Problem: at which pressure does the lattice parameter c of Si2GeC (Pm) reach 6.153 Å, within 0.003 Å? Calculations with PW91 in SIESTA 5.4.2 answer this. The setting must be one of 0, 1.5, 3 and 4.5 GPa, as no other runs are possible.

Starting at 0 GPa, the result is 6.221 Å. Known from physics: pressure usually shortens the lattice parameters. With the current value too high, the search moves to 1.5 GPa and obtains 6.197 Å. Drawing a straight line through the last two results puts the target at about 4.3 GPa, so 4.5 GPa is run next and gives 6.153 Å. The search therefore ends here, after three runs, with a result close enough to 6.153 Å.